The question to be answered is at which pressure the change in volume per atom of AlGaIn6N8 (Pm) reaches −7.29 %, within 0.30 %. It is answered by calculations with PBE in VASP. Only a limited set of settings is available for the calculations, namely 3, 6, 9 and 12 GPa.

A starting value of −5.81 % is obtained at 9 GPa. As the result lies too high and one run gives no direction, a second calculation is carried out at 3 GPa. It yields −2.15 %. From a linear estimate based on the last two results, the target should be reached near 11.4 GPa. The run is therefore made at 12 GPa, the closest setting available, and −7.40 % is obtained. At 12 GPa, a value of −7.40 % is found, which meets the target. The search is therefore complete.